# The minimum direct gap of GaIn3Te2Se2 (P3m1) as a function of strain along [1-100] under uniaxial stress

To pin down the strain along [1-100] under uniaxial stress at which GaIn3Te2Se2 (P3m1) had a minimum direct gap of 0.667 eV, within 0.005 eV, a series of HSE03 runs was made in VASP. The atomic positions and cells came from an earlier relaxation with PBE+D3(BJ). Only a fixed set of settings was available for the simulations: -0.5, 0, +0.5 and +1 %.

Starting at -0.5 %, the calculation returned 0.701 eV.

The first run had used the setting at one end of the range, and its value came out too high. That left only settings on one side, so the next run used 0 %, which gave 0.667 eV.

That settled it. The result lay within the tolerance, and two runs had been enough.